The search described here concerns the pressure at which the volume per atom of In2Co (Fddd) attains 17.496 Å³, allowing a deviation of 0.070 Å³. It relies on calculations with HSE06, run in the unnamed plane-wave code. Only the settings 0, 2.5, 5, 7.5 and 10 GPa are accessible to calculation.

The starting point is 0 GPa, which gives 17.908 Å³.

It is known that pressure lowers the volume per atom. As the value at this stage is too high, the search proceeds to 2.5 GPa, which gives 17.489 Å³.

This agrees with the target within the tolerance, so no further calculation is required.